Search among 11 films that contain copper for a work function of 4.454 eV (tolerance 0.020 eV). Each candidate run separately, PBE in Quantum ESPRESSO.

From earlier calculations, mean nearest-neighbour distance is already available for each candidate:

```
candidate            crystal structure                     film  mean nearest-neighbour distance (Å)
MnAlCoCu(110)                     P4mm                    4.2 Å                                 2.46
Cu4SnSb(001)                         –  12 Å, Sn at the surface                                 2.61
Cu3Ag2Au3Sb4(10-10)                  –  11 Å, Ag at the surface                                 2.66
CuO(101)                      P4_2/mmc                   10.2 Å                                 1.90
Al2Cu(101)                      I4/mcm                    3.8 Å                                 2.48
CuRh(11-20)                    WC type                    8.0 Å                                 2.53
NiCu5(010)                        C2/m                    5.4 Å                                 2.51
Cu5Pd(100)                        C2/m                   19.0 Å                                 2.56
Ta2AlCu(110)                      Pmmm                    9.3 Å                                 2.73
ZrTiCu2(110)                    P4/mmm                    8.9 Å                                 2.58
CuSnP2(110)                      I-42d                    5.9 Å                                 2.31
```

Among films that contain copper, those with a larger mean nearest-neighbour distance have mostly had a smaller work function in earlier results, so the search uses mean nearest-neighbour distance as a guide.

Run 1, MnAlCoCu(110): work function 4.588 eV. Above target. The next candidate, CuRh(11-20), has a larger mean nearest-neighbour distance of 2.53 Å and returns 4.472 eV. Accepted as the crystal looked for. Total: two runs.